Volume per atom of HfSe2 (CdI2 type) as a function of share of Se replaced by Te

Calculations in GPAW with PBE+D3(BJ) are used here. They should find the share of Se replaced by Te at which HfSe2 (CdI2 type) reaches a volume per atom of 26.36 Å³, within 0.20 Å³. The choice of settings is fixed. Calculations can be done at 0, 25, 50, 75 and 100 %, and at no other values.

Run one is at 75 %. It yields 27.41 Å³. Above target. To learn which way to move, a second run is made at 100 %. It gives 28.41 Å³. By a straight line through the last two points, the target lies at about 49 %. The run at 50 %, the nearest setting, gives 26.42 Å³. It meets the tolerance. In total the search took three runs.